# Searching crystals of three elements for a given density

This page records a search among 9 crystals of three elements for a density of 5.439 g/cm³ (tolerance 0.200 g/cm³). Each candidate was calculated individually with LDA as implemented in the unnamed code.

For every candidate, the mean atomic mass is known beforehand and given below.

```
candidate,mean atomic mass (u)
ZrSO (P4/nmm),46.43
La3ScO6 (Cm),55.77
P2SeO2 (I4/mmm),34.58
CaSnF6 (Fm-3m),34.10
FeCoNi (Imm2),57.82
Ge3Sn4C (P-43m),88.09
CoAs6Te2 (P-62m),84.85
Hf6C5N (C2/m),95.42
Zr5Si2C3 (R-3m),54.83
```

Within crystals of three elements, the mean atomic mass and the density have mostly risen together in earlier results, those with a higher mean atomic mass having a higher density. The next candidate is chosen accordingly.

The first candidate is FeCoNi, whose density comes out as 9.385 g/cm³. The value lies above the target. CaSnF6, whose mean atomic mass is lower at 34.10 u, is therefore calculated next and gives 3.166 g/cm³. Linear estimate from the last two points: target at a mean atomic mass of about 42.77 u. Closest remaining candidate: ZrSO, at 46.43 u. Result: 5.863 g/cm³. To lower the result, a candidate with a lower mean atomic mass is needed. P2SeO2, at 34.58 u, gives 4.807 g/cm³. The search ends here without a match. Going by the results so far and the rule that guided the search, the wanted crystal should have a mean atomic mass between 34.58 u and 46.43 u, but none of the untried candidates falls in that range. The closest result was that of ZrSO, at 5.863 g/cm³.